For ZrHfO4 (Pc), an effective electron mass of 1.46 mₑ is wanted, with a tolerance of 0.01 mₑ. The pressure is changed from run to run, and the effective electron mass is calculated each time with PBE in the unnamed code. The choice of settings is limited, since a run can be set up only at 0, 1.5, 3 and 4.5 GPa.

At 0 GPa, the first run gives 1.63 mₑ. The search was started at an extreme setting, and the result came out too high. Only one direction is left open. With 1.5 GPa, the next run yields 1.55 mₑ. By a linear estimate through the last two points, about 3.2 GPa would be needed. The run is therefore made at 3 GPa, the nearest available setting, and gives 1.46 mₑ. The result is close enough to the target, 1.46 mₑ, and no further runs are needed. In total, three runs were made.

The runs are collected in the following table in the order in which they were carried out.

```
pressure (GPa),electron mass (mₑ)
0,1.63
1.5,1.55
3,1.46
```